## Finding the biaxial strain in the (100) plane that gives Al2GaP3 (I-4m2) its wanted density

The aim is to find the biaxial strain in the (100) plane at which Al2GaP3 (I-4m2) attains a density of 2.853 g/cm³, to within 0.007 g/cm³. Calculations with MACE-MPA-0 in MACE provide the answer. We restrict the runs to -2, -1, 0, +1 and +2 %, and no intermediate settings are computed.

The search starts at +2 %, where the result is 2.810 g/cm³. The current result is too low, and stretching a crystal usually lowers its density. The next run therefore uses +1 % and yields 2.848 g/cm³. This is within the tolerance of the target value, so the search ends.